Tuning the density of WMo (Cmme) by pressure

The question is which pressure brings the density of WMo (Cmme) to 15.085 g/cm³, within 0.030 g/cm³. Each run uses vdW-DF-cx in SIESTA. Only the settings 0, 3, 6 and 12 GPa are available for runs.

At 0 GPa, the result is 14.790 g/cm³. It is known that pressure raises the density. With the current value too low, the next setting is 3 GPa, giving 14.933 g/cm³.

On a straight line through the last two points, the target lies at about 6.2 GPa. A run at the nearest setting, 6 GPa, gives 15.073 g/cm³. This is within tolerance of the target, 15.085 g/cm³, and the search ends after three runs.

The table below lists each run in the order it was made.

```
pressure (GPa)  density (g/cm³)
0                        14.790
3                        14.933
6                        15.073
```